**The in-plane stress of ZrHfAl4C5 (R3m) as a function of biaxial strain in the (0001) plane**

At what biaxial strain in the (0001) plane does ZrHfAl4C5 (R3m) attain an in-plane stress of 6.301 GPa, to within 0.700 GPa? Calculations with PBEsol in VASP are used to answer this. Within this study, a crystal can be evaluated at -1.5, -0.75, +0.75 and +1.5 % only.

The search begins at -1.5 %, where the result is -7.612 GPa.

The result up to this point is too low. Given that more stretching needs more tensile stress, the setting -0.75 % is examined next. It gives -3.680 GPa.

A linear estimate from the last two runs places the target near +1.15 %. The closest setting available is +1.5 %, which yields 6.776 GPa.

The target of 6.301 GPa is thereby met within the tolerance, and the search stops here.